Which of 13 crystals that contain bromine has a band gap of 1.71 eV, within 0.10 eV? The band gap is calculated with rev-vdW-DF2 in Quantum ESPRESSO, one candidate at a time.

Each candidate's volume per atom, taken from earlier calculations, is listed below.

```
candidate   structure  volume per atom (Å³)
PdBrCl           P3m1                 22.49
HgBr           I4/mmm                 30.78
Cd3SnBr8        P-6m2                 32.28
GaInBr2Cl2       C2/m                 27.07
BiBr3          P6_322                 33.97
NbBrN          Pmn2_1                 21.45
Ga2AsBr           R3m                 28.28
Al2PBr          P-6m2                 25.87
SnBr4          P2_1/c                 36.43
CdBr2            R-3m                 29.27
GeSnBr2O2        P4mm                 18.59
RhSBr            Pmmn                 22.03
HfBr4            P2/c                 32.23
```

In earlier results for crystals that contain bromine, volumes per atom and band gaps mostly rise together, a larger volume per atom going with a larger band gap. This guides the choice.

PdBrCl comes first and yields 0.00 eV.

Too low. Next is HgBr, whose volume per atom is larger (30.78 Å³). Result: 1.71 eV.

This matches 1.71 eV within the tolerance, so this crystal is the one looked for.